# Tuning the density of TiTaPd2Si4 (Pm) by pressure

The aim is to find the pressure at which TiTaPd2Si4 (Pm) has a density of 8.27 g/cm³ to within 0.03 g/cm³. Each run is a MACE-MPA-0 calculation in MACE. The accessible settings are limited to 0, 2.5, 5 and 10 GPa.

We start at 5 GPa and obtain 8.05 g/cm³. The search moves to 10 GPa, because the value is too low and pressure raises the density. The result there is 8.26 g/cm³. The run at 10 GPa gives 8.26 g/cm³, which is close enough to 8.27 g/cm³. In total, two runs were needed.